Our task is to find a crystal. It should have a Young's modulus of 318.74 GPa, within 10.00 GPa. The candidates are 8 crystals of space group P6_3/mmc, and we calculate them one by one with PBEsol in the unnamed plane-wave code. For each candidate, the mean nearest-neighbour distance has been calculated before. These values are collected below.

| candidate | mean nearest-neighbour distance (Å) |
|---|---|
| V2AlN | 2.159 |
| AlN | 1.906 |
| TaB2 | 1.951 |
| InTlS2 | 2.765 |
| Mo3SiC2 | 2.201 |
| PaPt3 | 2.824 |
| Hf2GaC | 2.417 |
| BaAgBi | 3.110 |

Earlier results for crystals of space group P6_3/mmc show a trend. Those with a larger mean nearest-neighbour distance mostly have a lower Young's modulus. We use this to guide our choice. The first candidate is PaPt3. Its Young's modulus comes out as 181.44 GPa. This result is too low. So we pick a crystal with a smaller mean nearest-neighbour distance. We choose Hf2GaC, whose mean nearest-neighbour distance is 2.417 Å. It gives 260.63 GPa. A straight line through the last two results puts the target at a mean nearest-neighbour distance of about 2.118 Å. Of the remaining candidates, V2AlN comes nearest (2.159 Å), and it gives 333.46 GPa. By a straight line through the last two points, the target lies near 2.211 Å in mean nearest-neighbour distance. Mo3SiC2 (2.201 Å) is nearest and gives 320.82 GPa. That is a match. The crystal meets the target of 318.74 GPa, and the search ends after four runs.